I want to know at which thickness of a film with (100) faces the work function of Sc4AlN5 (C2/m) reaches 3.09 eV, within 0.02 eV. I answer this with optB88-vdW calculations in SIESTA. Before these calculations I relaxed the structures with PBEsol. The available runs cover 4.5, 9, 13.5 and 18 Å and nothing in between.

At 4.5 Å the result is 3.29 eV.

My first run used a setting at one end of the available range, and the value came out too high. That left only the settings on one side. I ran 13.5 Å next, and it gave 3.00 eV.

The target lies between the results at 4.5 Å and 13.5 Å, so I run 9 Å, between them. It gives 3.10 eV.

This result meets the target within the tolerance, and three runs were enough.